How the pressure sets the mean nearest-neighbour distance of InCuH2O2 (P-4m2)

Using UPET with PET-MAD-S 1.6, we search for the pressure at which the mean nearest-neighbour distance of InCuH2O2 (P-4m2) comes to 1.4334 Å within 0.0009 Å. The choice is restricted to the settings 0, 2, 4, 6 and 8 GPa, since runs are possible at these values only.

The first run, at 0 GPa, gives 1.4439 Å.

It is well established that pressure usually brings the atoms closer together. With the current value too high, the sensible next choice is 4 GPa, and it yields 1.4338 Å.

This meets the tolerance, and the search ends here, having taken two runs in total.